In this example, the question is which of 9 films that contain aluminium has an ionisation energy of 6.6 eV, within 0.1 eV. We calculate the ionisation energy for one candidate at a time, using RPBE in Quantum ESPRESSO. One detail to keep in mind is that the crystal structures were relaxed with PBEsol before these calculations were made.

Before we start, let's look at the band gap of each candidate, as found in earlier calculations.

```
candidate       crystal structure                    film  band gap (eV)
Al2O3(0001)                     –  9 Å, Al at the surface            4.9
AlInAsP(010)                   Cc                  12.2 Å            1.3
AlGa2P3(100)                I-4m2                   7.7 Å            1.3
AlGa2AsP2(010)               Imm2                   7.8 Å            1.2
InAlSb2(11-20)               P3m1                  11.2 Å            0.9
Al3GaO6(0001)                   –  9 Å, Ga at the surface            4.0
AlGaPN(11-20)                P3m1                   8.6 Å            1.2
AlGaAsN(11-20)               P3m1                   7.0 Å            1.0
AlSb(11-20)              wurtzite                  10.9 Å            1.1
```

Since earlier results for films that contain aluminium show that a larger band gap mostly comes with a higher ionisation energy, the band gap gives us a hint about where to look.

We begin with InAlSb2(11-20). Its calculated ionisation energy is 4.7 eV.

That falls short, so the next candidate is Al2O3(0001), with a larger band gap of 4.9 eV. Its result is 6.5 eV.

Here we have found the crystal we wanted, after two runs.